Our task concerns LaRhGe3 (I4mm). We look for the biaxial strain in the (110) plane at which its volume per atom is 20.542 Å³, within 0.050 Å³. The calculations use MACE-MPA-0 and run in MACE. Keep in mind that only a few settings are available. They are -2.4, -1.2, 0, +1.2 and +2.4 %.

Let us start with 0 %. The result is 20.263 Å³. The current value is too low. Here the physics helps, since stretching a crystal usually gives it more volume. The next setting is therefore +1.2 %. It gives 20.515 Å³. This is within the tolerance. So the search stops here.